Which of the crystals of space group P4/nmm has the wanted shear modulus?

The question is which of 11 crystals of space group P4/nmm has a shear modulus of 37.7 GPa, within 5.0 GPa. It is answered by calculating the shear modulus of the candidates one by one, with r2SCAN in the unnamed code. The volume per atom of each candidate is known from earlier calculations and is listed in the following table.

```
candidate   volume per atom (Å³)
LaMgBN                     15.85
ZrAg                       20.01
ThInTe                     29.80
HfTaC2                     11.74
YTiGa                      21.67
ZnFe2Co4Si                 11.06
ZrVN                       12.75
BaGa2                      28.11
MoSiAs                     15.37
HfNbN                      14.05
LiAlSi                     17.77
```

Earlier results for crystals of space group P4/nmm show that those with a larger volume per atom mostly have a lower shear modulus. This is used to guide the choice of the next candidate.

A value of 223.0 GPa is obtained for HfTaC2, the first candidate.

The value is too high. The next candidate is therefore ThInTe, whose volume per atom of 29.80 Å³ is larger, and 36.0 GPa is found for it.

This result lies within the tolerance, and the search among the crystals is stopped here after two runs.